Search over pressure for a wanted lattice parameter a of La4SeS3O4 (Cm)

Here the pressure is varied until the calculated lattice parameter a of La4SeS3O4 (Cm) lies within 0.005 Å of 5.831 Å. All runs use PBEsol in VASP. Runs are possible only at the following settings: 0, 2, 4 and 6 GPa.

A first calculation at 2 GPa yields 5.866 Å. The value obtained so far is too high. Because pressure usually shortens the lattice parameters, the search moves to 4 GPa, which gives 5.834 Å. This meets the target within the allowed tolerance, and the search ends with two runs in total.